The question was at which pressure the volume per atom of ZrNb3Al2C2 (P3m1) came to 14.991 Å³, within 0.020 Å³. This was answered by r2SCAN calculations in GPAW 26.7.0. We could run the calculations at 0, 1.5, 3 and 6 GPa, and at no other settings.

Run 1 was made at 0 GPa and gave 15.131 Å³. Since the value was too high and pressure lowers the volume per atom, the setting was moved to 1.5 GPa. That run gave 15.001 Å³. The result lay within the tolerance, so the search stopped there.